Here is the search for a band gap of 1.139 eV, within 0.100 eV, among 11 crystals of four elements. Each candidate was calculated in turn with vdW-DF-cx in VASP. Before these calculations, I relaxed the structures with r2SCAN.

Each candidate's mean atomic mass was known in advance:

```
candidate	structure	mean atomic mass (u)
ZrHfSn2S8	C222	63.6
V2W2B3C	Cm	64.3
Sr3HfGeO7	I4mm	52.2
Ba3HfGeO7	I4mm	64.6
ZrHfTi2O8	Pmmm	41.1
NaBeAgF4	P6_3	30.8
GaIn3Cd2O8	R-3m	54.8
Sc3AlIn2N6	C2/m	39.6
CoCu2PbSe4	I-42m	88.6
KLaSn2O6	P4/mmm	51.1
SrCa2P2O8	R-3m	27.5
```

Among crystals of four elements, a higher mean atomic mass has mostly gone with a smaller band gap in earlier results. That steered which candidate I picked next.

Sc3AlIn2N6 came first and gave 1.298 eV. That is too high, so the next candidate needed a higher mean atomic mass: ZrHfTi2O8, with 41.1 u. It gave 1.873 eV. Contrary to the rule of thumb, ZrHfTi2O8 ended up further from the target, so other things besides the mean atomic mass matter too. Since the result was too high, I moved to a crystal with a higher mean atomic mass, KLaSn2O6 (51.1 u), and got 1.510 eV. A straight line through the last two results puts the target at a mean atomic mass of about 61.3 u. Of the candidates left, ZrHfSn2S8 comes nearest (63.6 u), and it gave 0.891 eV. A linear estimate from the last two results gives a mean atomic mass of about 58.6 u. The nearest candidate still left was GaIn3Cd2O8 (54.8 u), which gave 1.073 eV. That puts it within the tolerance, so I stopped the search with this crystal.